**Finding the pressure that gives CaTi2PbO6 (P4/mmm) a set mean nearest-neighbour distance**

This section looks at the mean nearest-neighbour distance of CaTi2PbO6 (P4/mmm). We look for the pressure where it equals 2.084 Å, within 0.001 Å. All runs use PBEsol in VASP 6.6.1. The runs are limited to 0, 1.5, 3 and 4.5 GPa.

We begin with a run at 0 GPa. It gives 2.089 Å.

The result was too high, so the setting had to change. From physics, pressure usually brings the atoms closer together. This points to 3 GPa, which gave 2.079 Å.

We draw a straight line through the last two results. It meets the target at about 1.5 GPa. So we run at 1.5 GPa, the closest available setting, and get 2.084 Å.

This is within the tolerance, and the search is finished.